This brief records a search among 9 crystals that contain rubidium for a Debye temperature of 462.7 K (tolerance 8.0 K). Each candidate is calculated in turn with VASP at the PBEsol level. Earlier calculations provide the mean nearest-neighbour distance for every candidate, as given in the following table.

\begin{tabular}{lrr}
\hline
candidate & structure & mean nearest-neighbour distance (Å) \\
\hline
RbO & Immm & 2.1485 \\
CsRb3Pd2C4 & Cm & 2.1693 \\
RbNa3F4 & Pm-3m & 2.5162 \\
Rb2PtCl4 & P4/mmm & 2.5939 \\
RbCl & CsCl type & 3.3667 \\
Rb2KNb3O9 & P3m1 & 2.0731 \\
Cs2RbCl3 & P-3m1 & 3.4462 \\
RbHf2GaO6 & P4/mmm & 2.0635 \\
RbK2TaO8 & I-4 & 1.8486 \\
\hline
\end{tabular}

Previous calculations on crystals that contain rubidium show that a lower Debye temperature is mostly found together with a larger mean nearest-neighbour distance. The next candidate is chosen with this in mind.

The search starts with RbCl, and the result is 198.3 K.

Since the value falls short of the target, the next candidate has a smaller mean nearest-neighbour distance. This is RbHf2GaO6 (2.0635 Å), which yields 466.3 K.

This candidate satisfies the target within the tolerance, which completes the search after two runs.